# Dependence of the mean nearest-neighbour distance of Li3Co2NiO6 (C2/m) on biaxial strain in the (001) plane

A target mean nearest-neighbour distance of 1.9584 Å for Li3Co2NiO6 (C2/m), within 0.0007 Å, is approached by varying the biaxial strain in the (001) plane, with each run computed using PET-OMat-S in UPET 0.3.1. The accessible settings were limited to -1.6, -0.8, 0, +0.8 and +1.6 %, and no intermediate values were considered.

An initial run at 0 % yields 1.9570 Å. The current value was too low. Given that stretching a crystal usually moves its atoms apart, a run at +0.8 % was carried out, and 1.9606 Å was found. No setting meets the tolerance. The neighbouring settings 0 % and +0.8 % give results either side of the target of 1.9584 Å, but neither lies close enough. The nearer is 0 %, with 1.9570 Å, and a straight line between the two results reaches 1.9584 Å at about +0.31 %.